### Choosing among crystals of space group P4/mmm by their minimum direct gaps

Among 10 crystals of space group P4/mmm, we look for one with a minimum direct gap within 0.09 eV of 2.08 eV. Calculations with PBE+U in SIESTA 5.4.2 are run for one candidate at a time.

The mean atomic mass of every candidate is already known and is listed below.

| candidate | mean atomic mass (u) |
|---|---|
| Cs2CaV4O12 | 36.9 |
| Ba2ZrTiO6 | 51.0 |
| Ba3HfTi2O9 | 55.3 |
| Ba3Ti2SnO9 | 51.4 |
| SrCaTi2O6 | 31.9 |
| Ba2HfPbO6 | 75.6 |
| Sr3ZrTi2O9 | 39.6 |
| Cs2SrV4O12 | 39.4 |
| Cs2CuSbF6 | 56.5 |
| Cs2CuBiF6 | 65.2 |

For crystals of space group P4/mmm, earlier results show that mean atomic mass and minimum direct gap mostly move in opposite directions: a higher mean atomic mass usually means a smaller minimum direct gap. The choice follows from this.

The search starts with Ba2ZrTiO6, which gives 2.45 eV. The result is above the target. We therefore turn to a crystal with a higher mean atomic mass, namely Cs2CuSbF6 (56.5 u), and obtain 0.33 eV. A linear estimate based on the last two results points to a mean atomic mass of about 52.0 u. We take Ba3Ti2SnO9, whose mean atomic mass of 51.4 u is closest among those left, and get 1.98 eV. To summarize the outcome: the wanted crystal should have a mean atomic mass between 51.0 u and 51.4 u, judging by the results and by the rule used throughout. None of the untried candidates lies there, so the search stops without a match. For reference, the closest value is 1.98 eV, found for Ba3Ti2SnO9.